My aim was a crystal with a minimum direct gap of 1.3 eV, within 0.1 eV, chosen from 13 crystals that contain calcium. I calculated each candidate's minimum direct gap in turn with PBEsol in GPAW.

I started from earlier calculations, which provide the formation energy of every candidate, as listed below.

| candidate | structure | formation energy (eV/atom) |
|---|---|---|
| Ca2HfSnO6 | Fm-3m | -2.73 |
| SrCaZrSnO6 | P4/mmm | -2.76 |
| CaZrN2 | R-3m | -1.67 |
| CaMgS2 | P4/mmm | -1.79 |
| CaZn3O4 | Cm | -1.76 |
| SrCaTi2O6 | Imm2 | -3.22 |
| BaCaMg4Bi4 | P2/m | -0.60 |
| Ca4SbAsO | I4mm | -1.71 |
| SrCaH4 | Pmc2_1 | -0.60 |
| CaHf2PbO6 | Amm2 | -2.95 |
| BaCaZrHfO6 | Pmmm | -3.31 |
| Ca4SiGe | P4/mmm | -0.53 |
| CaY2Se4 | spinel | -1.88 |

In earlier results for crystals that contain calcium, a higher formation energy is mostly paired with a smaller minimum direct gap. I used that pattern to decide which candidate to try.

First up is Ca2HfSnO6, with a minimum direct gap of 3.7 eV.

The value is too high, so the next candidate has a higher formation energy: BaCaMg4Bi4, at -0.60 eV/atom, giving 0.4 eV.

The value is too low, so the next candidate has a lower formation energy: Ca4SbAsO, at -1.71 eV/atom, giving 1.2 eV.

With this, the search is over: this crystal is the one I was after.